Tuning the volume per atom of WO3 (ReO3 type) by strain along [110] under uniaxial stress

Which strain along [110] under uniaxial stress gives WO3 (ReO3 type) a volume per atom of 13.727 Å³? The tolerance is 0.007 Å³. Runs with PBEsol in GPAW settle this. Only the settings -3, -2, -1 and 0 % are available for runs.

A first calculation at -2 % yields 13.642 Å³. It is known that stretching a crystal usually gives it more volume. The value reached so far is too low. The next run therefore uses -1 %. Its result is 13.687 Å³. Drawing a straight line through the last two results gives about -0.1 %. The closest setting available is 0 %. It yields 13.731 Å³. This is close enough to the target. No further runs are needed.